# A survey of oxygen-doped crystals in search of a wanted change in volume per atom

The question here is which of 9 oxygen-doped crystals has a change in volume per atom of -0.39 %, within 0.07 %. The change in volume per atom is calculated with LDA in CP2K, one candidate at a time.

Earlier calculations provide the distance to the site's neighbours of each candidate, and we list these values here.

\begin{tabular}{lrrr}
\hline
candidate & crystal structure & defect & mean distance to neighbours (Å) \\
\hline
ScB2 & P6/mmm & O-doped, cell of 24 atoms & 2.054 \\
Ge3N4 & Fd-3m & O-doped, cell of 28 atoms & 2.044 \\
Si3Ge3N8 & Pm & O-doped, cell of 28 atoms & 1.835 \\
AlGa2In3N6 & P3m1 & O-doped, cell of 48 atoms & 2.106 \\
GeS & R3m & O-doped, cell of 32 atoms & 2.670 \\
Ga3P2N & P3m1 & O-doped, cell of 24 atoms & 2.309 \\
CrMo3CN3 & P3m1 & O-doped, cell of 32 atoms & 2.197 \\
Sc5AlN6 & P2/m & O-doped, cell of 24 atoms & 2.222 \\
InAlN2 & P3m1 & O-doped, cell of 36 atoms & 2.093 \\
\hline
\end{tabular}

Since earlier results for oxygen-doped crystals show that a larger distance to the site's neighbours mostly goes with a smaller change in volume per atom, this trend serves as a guide in the search.

For O-doped InAlN2, the first candidate, the result is 0.72 %. The result is too high. Following the rule of thumb, we pick O-doped Sc5AlN6, which has a larger distance to the site's neighbours of 2.222 Å, and obtain -0.39 %. The result agrees with -0.39 % within the tolerance, so this is the crystal that was sought.